Here we want to know what biaxial strain in the (001) plane brings the band gap of Ba3TiAl2O8 (Cm) to 2.28 eV, within a tolerance of 0.01 eV. Each step is a calculation with PBEsol using GPAW 26.7.0. For this question, the allowed settings are -1, -0.5, 0, +0.5 and +1 %. A run at any other setting is not possible.

Our first try is at 0 %, and it gives 2.34 eV. Since the result is too high and a single run cannot show the direction, we try +1 % next, which gives 2.39 eV. Next, we draw a straight line through the last two points. It meets the target near -1.20 %, so we run at -1 %, the closest setting, and get 2.28 eV. Since this lies within the tolerance, no further runs are needed.

For reference, here are all the runs from this walkthrough, listed in the order they were carried out.

\begin{tabular}{lr}
\hline
strain (\%) & band gap (eV) \\
\hline
0 & 2.34 \\
1 & 2.39 \\
-1 & 2.28 \\
\hline
\end{tabular}